Biaxial strain in the (0001) plane as a means of setting the mean nearest-neighbour distance of Cr2N (P-31m)

For Cr2N (P-31m), the question is which biaxial strain in the (0001) plane brings the mean nearest-neighbour distance to 1.915 Å, within 0.001 Å. This is answered by calculations with PET-OMAD-S in UPET. Runs are limited to -0.75, 0, +0.75 and +1.5 %, and no intermediate settings are available.

The first run, at 0 %, gives 1.912 Å. Physically, stretching a crystal usually moves its atoms apart. As the value so far is too low, the next run was made with +0.75 %, which yields 1.915 Å. The target value is thus reached within the tolerance, and the search ends at this point.